## Finding a target Young's modulus among crystals that contain nitrogen

Which of 10 crystals that contain nitrogen has a Young's modulus of 101.3 GPa, within 10.0 GPa? To find out, the Young's modulus is calculated with PET-MAD-S 1.6 in UPET 0.3.1 for one candidate at a time. Earlier calculations provide the volume per atom of every candidate. These values are collected in the following table.

```
candidate      structure  volume per atom (Å³)
Ga2In4As3N3           Cm                  19.5
ZrHf4CN4             R3m                  11.9
Hf5C2N3             R-3m                  12.0
Zr4Hf4C3N5            Cm                  12.2
Sc3AgN             Pm-3m                  16.9
TaMoN2             P-3m1                  10.4
Al3InB2N6           P3m1                   9.8
Al2Ga4As3N3         P3m1                  16.3
MgZn3Si2Sn2N8         C2                  11.9
Al2In4As3N3         P3m1                  19.6
```

To guide the choice, we rely on earlier results for crystals that contain nitrogen: in these, a larger volume per atom is mostly found together with a lower Young's modulus.

The search opens with ZrHf4CN4, which gives 350.8 GPa.

To bring the value down, the next candidate is Ga2In4As3N3, with a larger volume per atom, namely 19.5 Å³. Its result is 101.9 GPa.

This value lies within the tolerance of the target, so this crystal is the one we were looking for.